This section determines the thickness of a film with (100) faces at which Al4GaP5 (I-4) has an electron affinity of 4.669 eV, within 0.020 eV, using MS2 in GPAW 26.7.0. Geometries come from an earlier relaxation with PBEsol. Runs are restricted to 4.3, 8.6, 13 and 17.3 Å, and no intermediate settings can be computed.

A first run at 8.6 Å results in 4.819 eV.

One run leaves the direction open, and the value is too high. The second run, at 13 Å, gives 4.659 eV. That is close enough to 4.669 eV, so the search stops after two runs.